Screening silver-doped crystals by change in volume per atom

Among 14 silver-doped crystals, we look for a change in volume per atom of 1.275 %, with a tolerance of 0.080 %. The change in volume per atom is calculated with PBE in the unnamed plane-wave code, one crystal after another.

The distance to the site's neighbours of each candidate is known from previous calculations and is given in the table.

```json
[
  {"candidate": "ZrTi3Si4", "crystal structure": "Pm", "defect": "Ag-doped, cell of 32 atoms", "mean distance to neighbours (Å)": 2.719},
  {"candidate": "Zn2SiSnO6", "crystal structure": "R3", "defect": "Ag-doped, cell of 40 atoms", "mean distance to neighbours (Å)": 2.186},
  {"candidate": "TiO2", "crystal structure": "P4_2/mnm", "defect": "Ag-doped, cell of 48 atoms", "mean distance to neighbours (Å)": 2.079},
  {"candidate": "MnAu2", "crystal structure": "I4/mmm", "defect": "Ag-doped, cell of 27 atoms", "mean distance to neighbours (Å)": 2.850},
  {"candidate": "PtIrMo6", "crystal structure": "Pm-3", "defect": "Ag-doped, cell of 32 atoms", "mean distance to neighbours (Å)": 2.811},
  {"candidate": "Sr2HfRuO6", "crystal structure": "C2/m", "defect": "Ag-doped, cell of 40 atoms", "mean distance to neighbours (Å)": 2.908},
  {"candidate": "MgZnSe2", "crystal structure": "R3m", "defect": "Ag-doped, cell of 28 atoms", "mean distance to neighbours (Å)": 2.649},
  {"candidate": "MgRuSn4", "crystal structure": "I4/mcm", "defect": "Ag-doped, cell of 24 atoms", "mean distance to neighbours (Å)": 2.992},
  {"candidate": "TaCo2Ir", "crystal structure": "P4/mmm", "defect": "Ag-doped, cell of 32 atoms", "mean distance to neighbours (Å)": 2.685},
  {"candidate": "TiVSiGe", "crystal structure": "Pmm2", "defect": "Ag-doped, cell of 32 atoms", "mean distance to neighbours (Å)": 2.830},
  {"candidate": "Zn3CdO4", "crystal structure": "Pm", "defect": "Ag-doped, −1.5% biaxial strain in the (001) plane, cell of 32 atoms", "mean distance to neighbours (Å)": 2.205},
  {"candidate": "Pb6Te2SeS3", "crystal structure": "P2/m", "defect": "Ag-doped, cell of 24 atoms", "mean distance to neighbours (Å)": 3.113},
  {"candidate": "In2Au", "crystal structure": "antifluorite", "defect": "Ag-doped, cell of 24 atoms", "mean distance to neighbours (Å)": 2.903},
  {"candidate": "MnAl2O4", "crystal structure": "spinel", "defect": "Ag-doped, cell of 56 atoms", "mean distance to neighbours (Å)": 2.170}
]
```

In earlier results for silver-doped crystals, a larger distance to the site's neighbours usually came with a smaller change in volume per atom. The search makes use of this.

The search begins with Ag-doped Pb6Te2SeS3. Its calculated change in volume per atom is −1.414 %. The result is below the target. Next is Ag-doped MnAl2O4, with a smaller distance to the site's neighbours of 2.170 Å, which gives 0.698 %. That falls short. A crystal with a smaller distance to the site's neighbours is next, namely Ag-doped TiO2 at 2.079 Å, giving 1.236 %. This is the crystal we were after, which ends the search after three runs.